Find the pressure for which the lattice parameter b of TiSi2O6 (C2) equals 4.752 Å, within 0.030 Å. The calculations use SevenNet-0 and run in SevenNet. The allowed settings are 0, 2.5, 5, 7.5 and 10 GPa. We cannot run a calculation at any other setting.

The first run is at 0 GPa. It gives 5.135 Å.

We have a value that is too high. It is known that pressure usually shortens the lattice parameters. This points to 2.5 GPa as the next setting. That run gives 4.916 Å.

A straight line through the last two runs reaches the target at about 4.4 GPa. The nearest setting available is 5 GPa. It gives 4.772 Å.

That is within the tolerance, and no further run is needed.